Our aim is a crystal with a maximum zone-centre phonon frequency without LO shift of 817.4 cm⁻¹, within 20.0 cm⁻¹, among 11 crystals that contain germanium. We calculate candidates one after the other with MACE-MPA-0 in MACE. Each candidate comes with a known mean atomic mass, listed below.

| candidate | structure | mean atomic mass (u) |
|---|---|---|
| La2TiGeO7 | Cmc2_1 | 46.4 |
| Ni3Si2Ge | Pmm2 | 50.8 |
| TiTa2Si4Ge2 | C2 | 74.2 |
| ZrSi2GeO8 | I-42m | 29.0 |
| SiGeSn2S8 | Imm2 | 49.6 |
| NiPd2MoGe2 | P-4m2 | 85.5 |
| CoPdGe2 | Pmn2_1 | 77.7 |
| Ca3GeSe4 | Pmmm | 63.6 |
| WSiGe | Ibam | 94.9 |
| Ba2HgGeO5 | Pmm2 | 69.8 |
| NbSi4Ge4C | R3m | 50.8 |

The search relies on earlier results for crystals that contain germanium, in which a higher mean atomic mass mostly comes with a lower maximum zone-centre phonon frequency without LO shift. The first candidate is ZrSi2GeO8, and its maximum zone-centre phonon frequency without LO shift comes out at 844.5 cm⁻¹. We are above the target and move to a higher mean atomic mass: La2TiGeO7, at 46.4 u, yields 829.0 cm⁻¹. This crystal is the one the search looks for, so it ends here.